Which biaxial strain in its plane gives CdGeI6 (single layer) an ionisation energy of 5.897 eV, within 0.006 eV, is determined here by calculations with PBE in SIESTA. Runs could be performed at -0.8, 0, +0.8 and +1.6 % and at no other settings.

The first run, at 0 %, gives 5.942 eV. Too high as it stands, the result leaves the direction open, so the next run is placed at -0.8 %. It gives 5.899 eV. The result falls within the tolerance, which concluded the search.